We have 10 crystals that contain copper. We want one with a formation energy of -0.45 eV/atom, give or take 0.04 eV/atom. Each candidate is calculated separately with SevenNet-0 in SevenNet.

Here is a table of the mean nearest-neighbour distance for all candidates. The values come from earlier calculations.

| candidate | structure | mean nearest-neighbour distance (Å) |
|---|---|---|
| HfCuSb | half-Heusler | 2.817 |
| NiCu2PbS4 | I-4 | 2.298 |
| InCuSeS | Cc | 2.400 |
| CuOsO3 | R-3c | 1.936 |
| Rb3CuO2 | R-3c | 2.365 |
| Zn2CuGeO4 | R3m | 1.979 |
| TiCu2Pt | F-43m | 2.624 |
| CaCuSO | Pmmm | 2.249 |
| Th8Cd3Cu | P422 | 3.105 |
| CuAuSn2 | Pnnm | 2.717 |

Earlier work on crystals that contain copper gives us a hint. If the mean nearest-neighbour distance is larger, the formation energy is mostly higher as well. We follow this hint when choosing. The first candidate is CuAuSn2. Its formation energy comes out as -0.11 eV/atom. The target is lower than this. We move to a crystal with a smaller mean nearest-neighbour distance. That is InCuSeS, at 2.400 Å. The result is -0.47 eV/atom. This is the crystal we were looking for. The search stops here.